**Biaxial strain in the (0001) plane as a route to a target minimum direct gap in La2WO6 (R-3)**

For La2WO6 (R-3), we seek the biaxial strain in the (0001) plane at which the minimum direct gap comes to 2.83 eV within 0.02 eV, using optB86b-vdW calculations in VASP. Before these calculations, the geometries were relaxed with PBE. Calculations are available only at -1.5, 0, +1.5 and +3 %, so the answer must be chosen from these settings.

Starting at 0 % gives 2.99 eV. The value is too high so far, and the direction of change is not yet known, so −1.5 % is tried next. The result is 3.17 eV. A linear estimate places the target at about +1.3 %. At +1.5 %, the nearest available setting, the result is 2.87 eV. Moving on in the same direction to +3 % gives 2.82 eV, since the previous step had not gone far enough. This meets the target of 2.83 eV within the tolerance, and no further runs are needed.

The table that follows gives each run in turn, from first to last.

```
strain (%)  minimum direct gap (eV)
0                              2.99
−1.5                           3.17
1.5                            2.87
3                              2.82
```